For Co2SiGe (P2_1), the strain along [010] under uniaxial stress was varied to bring the uniaxial stress to −0.330 GPa, within 0.070 GPa. Each run was a CHGNet 0.3.0 calculation in the chgnet package. Runs were possible only at the settings -1, -0.5, +0.5 and +1 %, so the calculations were limited to these values.

I started at +0.5 %, which gave 0.360 GPa.

At this point the value was too high. From physics, more stretching needs more tensile stress. Following this, −0.5 % was run next and gave −0.295 GPa. Since this lay within the tolerance, no further runs were needed, and two runs had been made in total.